**Screening films with (001) faces for a target minimum direct gap**

Among 12 films with (001) faces, I am looking for one with a minimum direct gap of 1.1 eV, within 0.2 eV. I calculate the minimum direct gap one candidate at a time with r2SCAN in VASP 6.6.1.

Here are the known values of the mean nearest-neighbour distance for the candidates, taken from earlier calculations.

| candidate | crystal structure | film | mean nearest-neighbour distance (Å) |
|---|---|---|---|
| Sb2O3(001) | Pccn | 5.4 Å | 1.9807 |
| MgZnO2(001) | I4_1/amd | 8.5 Å | 2.0970 |
| PbS(001) | rock salt | 15.0 Å | 2.8370 |
| PbO2(001) | rutile | 8.5 Å | 2.1015 |
| NbInO4(001) | P2/c | 5.1 Å | 1.9070 |
| MgInBr3(001) | Pnma | 22.7 Å | 2.7393 |
| CaMoO4(001) | I4_1/a | 11.3 Å | 1.8790 |
| SnSe(001) | rock salt | 6.0 Å | 2.6856 |
| HfTiO4(001) | C2/m | 6.5 Å | 1.8929 |
| NaBF4(001) | Cmcm | 13.8 Å | 1.5485 |
| NaF(001) | rock salt | 11.4 Å | 2.2828 |
| CaSO4(001) | Cmcm | 10.5 Å | 1.6164 |

For films with (001) faces, the minimum direct gap is mostly smaller where the mean nearest-neighbour distance is larger, according to earlier results. This guided my choice. First I calculated NaF(001), and the minimum direct gap is 6.7 eV. The value is above the target. I therefore chose PbS(001), with its larger mean nearest-neighbour distance of 2.8370 Å, and got 1.1 eV. This crystal is the one that matches the target of 1.1 eV, so the search is complete.